Formation energy of crystals that contain indium: screening for a target value

Which of 9 crystals that contain indium has a formation energy of -0.3241 eV/atom, within 0.0600 eV/atom? The formation energy is calculated with LDA in Quantum ESPRESSO, one candidate at a time.

Earlier calculations give the volume per atom of all candidates. They are collected in the following table.

<table>
<tr><th>candidate</th><th>volume per atom (Å³)</th></tr>
<tr><td>ScInAu2 (Heusler)</td><td>18.0</td></tr>
<tr><td>Sc3AlInN5 (R3m)</td><td>10.6</td></tr>
<tr><td>AlGaInAs3 (P3m1)</td><td>23.9</td></tr>
<tr><td>GaInAsP (P3m1)</td><td>23.3</td></tr>
<tr><td>In6Sb2As3P (Pmm2)</td><td>28.9</td></tr>
<tr><td>Al3InN4 (Cmmm)</td><td>9.2</td></tr>
<tr><td>InSb (zinc blende)</td><td>33.5</td></tr>
<tr><td>InAg2Au (P-3m1)</td><td>17.4</td></tr>
<tr><td>GaInO3 (P6_3/mmc)</td><td>11.2</td></tr>
</table>

Among crystals that contain indium, earlier results indicate that a larger volume per atom mostly goes with a higher formation energy. The choice of candidates was guided by this.

The first candidate is Al3InN4. Its formation energy comes out as -1.1043 eV/atom.

The value falls short of the target. A larger volume per atom is chosen, that of ScInAu2 (18.0 Å³), giving -0.6977 eV/atom.

By the linear estimate, the volume per atom should be about 26.1 Å³. Nearest among the remaining crystals: AlGaInAs3, 23.9 Å³, giving -0.3045 eV/atom.

This crystal is the one sought, and the search ends here.